### Which of the crystals of three elements has the wanted mean nearest-neighbour distance?

Here the question is which of 13 crystals of three elements reaches a mean nearest-neighbour distance of 2.83 Å, give or take 0.03 Å. The mean nearest-neighbour distance is computed for one candidate at a time, with r2SCANh in the unnamed code. For all candidates, the mean atomic mass is known in advance:

```
candidate,mean atomic mass (u)
AgSi2P3 (Cm),43
Gd3GaO6 (R3),64
SrNb6O16 (Amm2),39
GdGa3O6 (R3),46
GdGaO3 (R3c),55
Nb6PbO16 (Amm2),44
MgWO4 (P2/c),45
MgWS4 (P2/c),56
BaNb6O16 (Amm2),41
GaInTe2 (I4/mcm),110
CuSi2P3 (Imm2),35
AlInTe2 (I4/mcm),99
GeSnSe4 (I-4),85
```

We can use a trend from earlier results for crystals of three elements: those with a higher mean atomic mass mostly show a larger mean nearest-neighbour distance.

First, GdGaO3 is calculated, with a result of 2.01 Å. The value is too low. GaInTe2, whose mean atomic mass is higher at 110 u, comes next and gives 2.83 Å. This crystal meets the target within the tolerance, and no further candidates need to be checked.